## Searching crystals of space group P-6m2 for a given formation energy

The search covers 10 crystals of space group P-6m2. Target: a formation energy of -0.307 eV/atom, within 0.050 eV/atom. Each candidate is calculated in turn, with PBE in VASP. Known values of the mean nearest-neighbour distance, from earlier calculations, are as follows:

| candidate | mean nearest-neighbour distance (Å) |
|---|---|
| CdAu2Pt2Ge | 2.721 |
| ZrTiSi2 | 2.554 |
| Al6CoAu | 2.481 |
| YAlN2 | 2.168 |
| ScAl2P3 | 2.546 |
| Nb6AlSiC4 | 2.298 |
| Zr3MoN4 | 2.239 |
| Ti2TaN3 | 2.177 |
| CoCuS2 | 2.183 |
| Zr2NbN3 | 2.272 |

The choice is guided by earlier results for crystals of space group P-6m2. There, a larger mean nearest-neighbour distance usually means a higher formation energy.

The search starts with Zr3MoN4. The result is -1.261 eV/atom. The value lies below the target. A candidate with a larger mean nearest-neighbour distance is needed. ZrTiSi2, at 2.554 Å, gives -0.666 eV/atom. This undershoots. The search turns to CdAu2Pt2Ge, whose mean nearest-neighbour distance is larger at 2.721 Å. The result is -0.096 eV/atom. The target of -0.307 eV/atom was not reached. The results point to a mean nearest-neighbour distance between 2.554 Å and 2.721 Å for the wanted crystal. This follows from the rule that guided the search. No untried candidate has a mean nearest-neighbour distance in that window. The best result was -0.096 eV/atom, for CdAu2Pt2Ge.